A value of the biaxial strain in the (0001) plane is sought for which C (R-3m) has an in-plane stress of -11.54 GPa, within 2.00 GPa. The in-plane stress is calculated with GFN1-xTB using tblite 0.8.0. Only the settings -1.6, -0.8, +0.8 and +1.6 % can be used for runs.

The initial run is carried out at +1.6 % and gives 21.66 GPa. A value that is too high has been obtained up to this point. Given that more stretching needs more tensile stress, the next run is made at +0.8 %. The result is 11.30 GPa. A linear estimate from the last two results places the target near -0.96 %. The closest setting available is -0.8 %, which yields -12.35 GPa. Agreement with the target within the tolerance is reached, and the search is closed, three runs having been made.